## Matching a target volume per atom in La3In4Cl (I4/mcm) by varying the biaxial strain in the (100) plane

The question here is at which biaxial strain in the (100) plane the volume per atom of La3In4Cl (I4/mcm) reaches 26.8 Å³, within 0.1 Å³. We answer it with PET-OMat-S calculations in UPET 0.3.1. The available settings for this search are -4.5, -3, -1.5 and 0 %, so the answer has to be taken from these alone.

We begin at 0 %, which yields 28.5 Å³.

With the value too high, the choice of the next setting follows from the fact that stretching a crystal usually gives it more volume. Accordingly, -1.5 % is tried next, and it yields 27.9 Å³.

A straight line through the last two runs reaches the target at about -4.2 %. The nearest available setting is -4.5 %, which gives 26.8 Å³.

This is within the tolerance, and the search ends with three runs in total.